Among 12 crystals of space group I-4 that contain sulfur, the one with an elastic constant C11 of 61.32 GPa, within 3.00 GPa, is sought. The elastic constant C11 is calculated for one candidate at a time, with PET-OMAD-S in UPET.

Earlier work provides volume per atom for each candidate, as listed in the following table.

```
candidate   volume per atom (Å³)
TiZnCuAgS4                 19.62
GaCu2BS4                   15.93
ZnHgSiS4                   21.07
GaCdSbS4                   24.71
HfSnS4                     28.00
In2CdS4                    25.29
InCdSbS4                   26.37
Li2CuPS4                   18.22
Ga2CdS4                    22.20
TiSnS4                     25.68
CuAg2PS4                   19.24
ZrSnS4                     28.28
```

Earlier results for crystals of space group I-4 that contain sulfur show that those with a larger volume per atom mostly have a lower elastic constant C11. This is used to guide the choice.

The search begins with ZrSnS4. It gives 17.77 GPa.

Too low a value is found. Next comes GaCdSbS4, whose volume per atom is smaller, at 24.71 Å³. The result is 42.10 GPa.

By a linear estimate, a volume per atom of about 21.89 Å³ is needed. The closest remaining candidate is Ga2CdS4 (22.20 Å³). The result is 59.41 GPa.

This crystal is accordingly the one looked for, and no further crystals are examined.